A target work function among films with (110) faces

This section searches 13 films with (110) faces for a work function of 4.5 eV, with a tolerance of 0.1 eV. Each candidate is calculated in turn with PBEsol using VASP 6.6.1.

The following table reports the mean nearest-neighbour distance of each candidate from earlier calculations.

| candidate | crystal structure | film | mean nearest-neighbour distance (Å) |
|---|---|---|---|
| BeCo(110) | CsCl type | 3.6 Å | 2.2487 |
| SnP(110) | I4mm | 8.1 Å | 2.6204 |
| Al3CoPtIr(110) | P4mm | 6.1 Å | 2.5128 |
| CrB4(110) | Immm | 9.7 Å | 1.7746 |
| Al2NiCu(110) | P4/mmm | 6.2 Å | 2.4648 |
| CoCuAg2(110) | P4mm | 3.8 Å | 2.4538 |
| LuAlNiRe(110) | F-43m | 4.4 Å | 2.5334 |
| Hf2ZnRe(110) | Heusler | 6.9 Å | 2.7513 |
| LuZnInNi(110) | F-43m | 6.9 Å | 2.6643 |
| CdPtPb(110) | half-Heusler | 9.2 Å | 2.7576 |
| Ti6Zn2HgSn3(110) | – | 7 Å, Zn at the surface | 2.7831 |
| La2ScAg3(110) | – | 7 Å, La at the surface | 2.8894 |
| Al5NiAg2(110) | Pmm2 | 9.3 Å | 2.5714 |

Among films with (110) faces, a larger mean nearest-neighbour distance mostly goes with a smaller value of work function, according to earlier results. The search makes use of this.

For Al3CoPtIr(110), the first candidate, the calculation gives 5.0 eV. The result lies above the target. The search therefore moves to Hf2ZnRe(110), whose mean nearest-neighbour distance is larger at 2.7513 Å, and obtains 4.4 eV. This crystal matches the target 4.5 eV, so the search stops here after two runs.